TaGa3 (I4/mmm): reaching a target surface energy by varying the thickness of a film with (100) faces

Which thickness of a film with (100) faces gives TaGa3 (I4/mmm) a surface energy of 1.78 J/m²? A result within 0.01 J/m² counts as a hit. Runs are made with PBEsol in VASP. Only a fixed set of settings is available. These are 3.8, 5.7, 7.6 and 9.5 Å.

A first run at 7.6 Å gives 1.70 J/m². The value falls short of the target. A second run is needed to see the trend. At 9.5 Å we get 1.67 J/m². The last step went the wrong way. So the next run is at 3.8 Å, on the other side. It gives 1.78 J/m². This value is close enough to the target. No further runs are needed.